For B5PN4 (R3m), we search for the biaxial strain in the (0001) plane that brings the volume per atom to 6.83 Å³. A result within 0.02 Å³ counts as a match. The method is GFN1-xTB, and the program is tblite. Only the following settings are possible for the runs: -4.5, -3, -1.5 and 0 %.

The first result, at −3 %, is 6.66 Å³. It is known that stretching a crystal usually gives it more volume. The current value is too low, so the next setting was 0 %. This run gave 7.01 Å³. We draw a straight line through the last two results. It meets the target at about −1.5 %. So we run at −1.5 %, the closest available setting, and get 6.83 Å³. This result is within the tolerance. The search took three runs in total.

Table of all runs, in the order they were carried out:

```
strain (%)  volume per atom (Å³)
−3                          6.66
0                           7.01
−1.5                        6.83
```